## Sb2Te3 (R-3m): setting the strain normal to the plane by biaxial strain in the (0001) plane

At what biaxial strain in the (0001) plane does the strain normal to the plane of Sb2Te3 (R-3m) reach -3.38 %, within 0.30 %? Calculations with r2SCAN+rVV10 in VASP answer this. We may pick from -3, -1.5, +1.5 and +3 %. No other setting can be run.

Run one is at -3 %. It yields 3.32 %.
Here the result is too high. It is known that a crystal that is stretched in a plane usually gets thinner across it. Following this, we try +1.5 %. It yields -1.78 %.
The linear estimate from the last two runs is +2.9 %. Nearest to that is +3 %, which gives -3.58 %.
That is close enough to -3.38 %. The search stops after three runs.